## Finding the biaxial strain in the (001) plane that gives Si3Ge4Sn (Pmm2) a target density

The goal is a density of 4.481 g/cm³, within 0.010 g/cm³, for Si3Ge4Sn (Pmm2), and the setting we vary is the biaxial strain in the (001) plane. All runs use PBEsol in VASP. Only the settings -4.5, -3, -1.5 and 0 % are available for runs, so the search is limited to these.

At −1.5 %, the first calculation yields 4.571 g/cm³.

Our current value is too high. Physics points the way here: stretching a crystal usually lowers its density. Following that, we moved to 0 % and obtained 4.488 g/cm³. This lies within the tolerance of the target, so the search ends here, after two runs.